The question is at which pressure the change in volume per atom of ScTaGe2O6 (Fm-3m) reaches -4.52 %, within 0.30 %. I answered it with PW91 calculations in GPAW 26.7.0. Runs are possible only at 4, 8, 12 and 16 GPa.

At 4 GPa, the first run gives -2.30 %. With the first run at the limit of the range giving a value that was too high, every remaining setting lies on one side of it. Next in line was 12 GPa, which gave -6.17 %. A linear estimate through the last two runs gives about 8.6 GPa. 8 GPa is the nearest setting there, with -4.34 %. This lies within the tolerance of the target, which ends the search.

All runs described above are listed below in the order they were made.

<table>
<tr><th>pressure (GPa)</th><th>change in volume (%)</th></tr>
<tr><td>4</td><td>-2.30</td></tr>
<tr><td>12</td><td>-6.17</td></tr>
<tr><td>8</td><td>-4.34</td></tr>
</table>